The goal is a minimum direct gap of 2.63 eV, within 0.10 eV. The candidates are 12 crystals that contain carbon. We calculate them one after the other with r2SCAN, using GPAW. We did not relax the structures with the same method. The relaxation was done before, with PBEsol.

Below is the mean atomic mass of each candidate. These values are already known.

| candidate | structure | mean atomic mass (u) |
|---|---|---|
| SiC | P3m1 | 20.05 |
| SnC | P6_3mc | 65.36 |
| CaCdC2O6 | R-3 | 27.25 |
| Na2Zn2SeC | P4mm | 44.62 |
| CuSeCN | R3m | 42.13 |
| Si5PbC6 | P3m1 | 34.97 |
| CuCNO | R3m | 26.39 |
| ZrSiC2 | P3m1 | 35.83 |
| CdCO3 | R-3c | 34.48 |
| CaC2 | I4/mmm | 21.37 |
| Cs2PdC2 | P-3m1 | 79.25 |
| Mg3TeC | Pm-3m | 42.51 |

For crystals that contain carbon, earlier results show that a higher mean atomic mass mostly goes with a smaller minimum direct gap. We use this to pick the next candidate. The first candidate is Si5PbC6. The calculation gives 1.22 eV. The result is too low, so we go to a lower mean atomic mass. The next candidate is SiC (mean atomic mass 20.05 u). We get 2.61 eV. This matches the target of 2.63 eV. The search ends here.